### Share of Hf replaced by Zr needed for a chosen lattice parameter a in HfS2 (CdI2 type)

We look for the share of Hf replaced by Zr at which HfS2 (CdI2 type) has a lattice parameter a of 3.7033 Å. A deviation of up to 0.0020 Å is accepted. Each run is an rVV10 calculation with the unnamed plane-wave code. The list of possible settings is fixed: 0, 25, 50, 75 and 100 %. Runs at other settings are not possible.

At 75 %, the first calculation gives 3.6942 Å.

This is too low. One run does not show which way to go, so we try 100 % next. It gives 3.7029 Å.

This value is close enough to the target of 3.7033 Å. The search took two runs.